The question is at which thickness of a film with (110) faces the band gap of CdSe (zinc blende) equals 2.3 eV, to within 0.1 eV. It is answered by r2SCAN calculations carried out in VASP. Runs are available only at the following settings: 4.3, 6.5, 8.6 and 10.8 Å.

Run 1, at 8.6 Å: 1.8 eV. Result too low. To establish the direction, the next run is at 4.3 Å: 2.3 eV. This value lies within the tolerance around the target of 2.3 eV, so the search stops here.